**Tuning the band gap of MgZnO2 (C2/m) by strain along [010] under uniaxial stress**

To establish the strain along [010] under uniaxial stress at which the band gap of MgZnO2 (C2/m) equaled 1.89 eV to within 0.01 eV, a series of PBEsol calculations was run in VASP 6.6.1. Only the settings 0, +1, +2 and +3 % were available for the calculations.

The first run, at 0 %, gave 1.94 eV. An extreme setting was used first, and its result was too high. This left settings on one side only. Of these, +2 % was calculated next, with a result of 1.84 eV. A linear estimate from the last two runs placed the target near +1.0 %. The run at +1 %, the closest available setting, yielded 1.89 eV. The target of 1.89 eV was thus met within the tolerance, and no further runs were made.